Among 12 films with (110) faces that contain sulfur, a crystal with an electron affinity of 4.3 eV, to within 0.1 eV, was sought. Candidates were calculated one after another with PBE, using VASP 6.6.1. Values of the band gap for each candidate were available from earlier calculations and are listed in the following table.

| candidate | crystal structure | film | band gap (eV) |
|---|---|---|---|
| MgZnCd2S2O2(110) | Amm2 | 3.5 Å | 2.3 |
| Pb2TeS(110) | P4/mmm | 6.3 Å | 1.0 |
| SnS(110) | rock salt | 12.2 Å | 0.8 |
| ZrSeS(110) | Imma | 5.3 Å | 1.1 |
| CuBS2(110) | I-42d | 5.3 Å | 1.2 |
| Na2S(110) | antifluorite | 13.9 Å | 2.2 |
| SnSeS(110) | Imma | 13.5 Å | 0.5 |
| CaSO4(110) | F-43m | 9.1 Å | 4.0 |
| TaAgS3(110) | Cmcm | 9.9 Å | 0.2 |
| Cd5Te3S2(110) | – | 12 Å, S at the surface | 0.8 |
| InAgS2(110) | I-42d | 8.4 Å | 1.2 |
| CdS(110) | zinc blende | 10.4 Å | 1.6 |

Among films with (110) faces that contain sulfur, a larger band gap had been found mostly to go with a smaller electron affinity in earlier results. The search made use of this trend.

The first calculation, for Na2S(110), yielded 2.3 eV. Being too low, the result led to the choice of TaAgS3(110), a crystal with a smaller band gap of 0.2 eV, which yielded 5.3 eV. To lower the result, a candidate with a larger band gap was selected, namely CuBS2(110) (1.2 eV). It gave 4.4 eV. This crystal matched the target of 4.3 eV, and the search ended after three runs.